Finding a target band gap among crystals of space group P2/m that contain selenium

Question: which of 9 crystals of space group P2/m that contain selenium has a band gap of 0.35 eV, within 0.02 eV? The band gap is calculated with optB88-vdW in SIESTA 5.4.2, one candidate at a time.

Each candidate has a known volume per atom from earlier work. The values are these:

```
candidate   volume per atom (Å³)
TiSnSe2S2                   23.3
GeSeS                       22.0
HfSnSe4                     26.7
HfSeS                       23.8
Bi4TeSe2S3                  29.1
TiSeS                       20.8
Pb4TeSeS2                   30.1
Bi2SeS2                     27.6
PtWSe4                      22.7
```

The choice rests on earlier results for crystals of space group P2/m that contain selenium. In these, the volume per atom and the band gap mostly rise together. HfSeS is calculated first. It gives 0.55 eV. Since the result is too high, the next candidate has a smaller volume per atom. This is TiSeS, with 20.8 Å³. Its result: 0.00 eV. From the last two results, a straight line gives a volume per atom of about 22.7 Å³. The candidate PtWSe4, at 22.7 Å³, is nearest. It gives 0.00 eV. The last result is too low. So a crystal with a larger volume per atom is next: TiSnSe2S2, with 23.3 Å³. It gives 0.00 eV. Summary of the search. Expected range of the volume per atom: 23.3 Å³ to 23.8 Å³. Untried candidates in that range: none. Closest result: HfSeS, with 0.55 eV. The search ends without finding the wanted crystal.